Calculations with PBE+D3(BJ), run in the unnamed code, are used here to find the pressure that brings the volume per atom of SnSb2O4 (R-3m) to 15.767 Å³ within 0.030 Å³. Runs are possible at 0, 0.5, 1 and 2 GPa, and at no other settings.

Starting at 0 GPa, the calculation gives 15.937 Å³. The result so far is too high, and physics points the way: pressure lowers the volume per atom. Moving accordingly to 1 GPa gives 15.665 Å³.

A straight line through the last two runs reaches the target at about 0.62 GPa. The nearest available setting is 0.5 GPa, which gives 15.772 Å³. At 0.5 GPa, with 15.772 Å³, the target of 15.767 Å³ is reached within the tolerance.